### Which of the crystals of four elements has the elastic constant C11 I was after

To find which of 8 crystals of four elements reaches an elastic constant C11 of 108.83 GPa (within 9.00 GPa), I ran PBEsol in VASP 6.6.1 on one candidate after another.

The table below lists the formation energy of every candidate, as known from earlier calculations.

```json
[
  {"candidate": "LiGeBSe4 (I-4)", "formation energy (eV/atom)": -0.429},
  {"candidate": "CdCu2SiSe4 (I-42m)", "formation energy (eV/atom)": -0.365},
  {"candidate": "NaLiLu2O4 (I-4m2)", "formation energy (eV/atom)": -3.048},
  {"candidate": "ZrTiCo2As2 (P-4m2)", "formation energy (eV/atom)": -0.906},
  {"candidate": "MgPbSeS (P4/mmm)", "formation energy (eV/atom)": -0.820},
  {"candidate": "In4GeBi2Te (I-42m)", "formation energy (eV/atom)": -0.011},
  {"candidate": "YAl2GaN4 (P-42m)", "formation energy (eV/atom)": -1.128},
  {"candidate": "HfBeAg2S4 (I-42m)", "formation energy (eV/atom)": -0.754}
]
```

Earlier results for crystals of four elements suggest that the elastic constant C11 is mostly lower when the formation energy is higher. That guided my choice.

I began with HfBeAg2S4. Its elastic constant C11 comes out at 90.13 GPa.

To bring the value up, ZrTiCo2As2 is chosen for its lower formation energy (-0.906 eV/atom). Result: 298.28 GPa.

With the value too high, the next candidate is MgPbSeS, with a higher formation energy (-0.820 eV/atom). It yields 110.00 GPa.

This crystal is the one I was searching for.